### Density of SiO2 (P4_12_12) as a function of biaxial strain in the (001) plane

Target: a density of 2.291 g/cm³ (within 0.008 g/cm³) for SiO2 (P4_12_12). The biaxial strain in the (001) plane is varied and each setting is calculated with PBEsol in VASP. The entries for this crystal cover -1.5, -0.75, 0, +0.75 and +1.5 % and no other settings.

Starting at 0 %, the run gives 2.228 g/cm³. The value so far is too low. Since stretching a crystal usually lowers its density, the next run uses −1.5 %, which gives 2.308 g/cm³. Runs at −1.5 % and 0 % bracket the target. A run at −0.75 % gives 2.267 g/cm³. Neither −1.5 % nor −0.75 %, two neighbouring settings, gives a result within the tolerance, although the target of 2.291 g/cm³ lies between them. Setting −1.5 % is closer, with 2.308 g/cm³. The target would be reached at about −1.19 % on a straight line between the two.